Determination of the shear strain between [100] and [010] at which MnFe2Co7Pt2 (Pmm2) attains a specified mean nearest-neighbour distance

For MnFe2Co7Pt2 (Pmm2), runs with PBE in the unnamed plane-wave code were used to locate the shear strain between [100] and [010] that gives a mean nearest-neighbour distance of 2.513 Å ± 0.001 Å. Calculations are available only at the following settings: 0, +1.5, +3 and +4.5 %.

The search begins at +1.5 %, where the result is 2.509 Å.

This is below the target. Since one run does not show which direction to take, a second run is made at +3 %, giving 2.504 Å.

A straight line through the last two runs reaches the target at about +0.3 %. The nearest available setting is 0 %, which gives 2.513 Å.

This value lies within the tolerance of the target, and the search stops after three runs.